This search covers 14 crystals of four elements. The goal is a formation energy of -0.972 eV/atom, within 0.100 eV/atom. Each candidate is calculated in turn with SevenNet-0 in SevenNet 0.13.0. Each candidate has a known mean atomic mass. These values are listed here.

```
candidate	structure	mean atomic mass (u)
Mg6TeSeS4	P3m1	40.1
Hf2Ti2TaN5	R3m	70.4
Mg2Zn5CdO8	R3m	38.5
PtSnBi2O6	R-3	82.8
YScSi2O7	C2/m	27.5
Al3GaIn4N8	Pm	45.1
In6CoCu2Au3	P2/m	122.2
ScAlGa2O6	R3	30.7
Ga2CuPSe2	I-4m2	65.3
AlIn2SbAs2	Imm2	88.0
Al4CdCuO8	F-43m	29.4
La2YScO6	P-3m1	50.8
LiLaSnP2	Pmmm	65.3
Mg2Zn3Se2S3	R3m	49.9
```

Earlier results for crystals of four elements show a trend. Those with a higher mean atomic mass mostly have a higher formation energy. This trend guides the choice of candidates.

First, Ga2CuPSe2 is calculated. It gives -0.469 eV/atom. The result is above the target. The next candidate should have a lower mean atomic mass. That is Mg2Zn3Se2S3, at 49.9 u, which gives -0.977 eV/atom. Mg2Zn3Se2S3 gives -0.977 eV/atom, which meets the target.